Pressure as a handle on the mean nearest-neighbour distance of Ga3AlAs4 (Amm2)

At which pressure does the mean nearest-neighbour distance of Ga3AlAs4 (Amm2) reach 2.4420 Å, to within 0.0040 Å? We answer this with PET-OMat-S calculations in UPET. Runs are possible only at the following settings: 0, 2, 4, 6 and 8 GPa.

We start at 8 GPa and obtain 2.4030 Å. The value so far is too low. Since pressure usually brings the atoms closer together, the next run uses 4 GPa, which gives 2.4398 Å. This result is close enough to 2.4420 Å, so we stop here.